The task is to find which of 12 crystals of space group P4/mmm has a maximum zone-centre phonon frequency without LO shift of 313 cm⁻¹, within 20 cm⁻¹. The maximum zone-centre phonon frequency without LO shift is calculated for one candidate at a time with PET-OMat-S in UPET. For all candidates the mean atomic mass is available in advance:

\begin{tabular}{lr}
\hline
candidate & mean atomic mass (u) \\
\hline
ZrHfPd6 & 114 \\
Al3Rh & 46 \\
Ni3PtGe4 & 83 \\
TiAlRh2 & 70 \\
Ba2HfVO6 & 60 \\
Fe2CoNi5 & 58 \\
MnAl2Ni3 & 47 \\
Mn4Fe5Pt & 69 \\
CaHfAg2Sn4 & 114 \\
Ba2NbInO6 & 58 \\
TaRh6W & 123 \\
V2FePd & 66 \\
\hline
\end{tabular}

In earlier results for crystals of space group P4/mmm, mean atomic mass and maximum zone-centre phonon frequency without LO shift mostly change in opposite directions. Candidates are chosen accordingly.

Starting with Ni3PtGe4, the result is 201 cm⁻¹. Too low. Moving to a lower mean atomic mass, the next run is V2FePd (mean atomic mass 66 u), with a result of 297 cm⁻¹. This meets the target of 313 cm⁻¹, so the search ends with this crystal after two runs.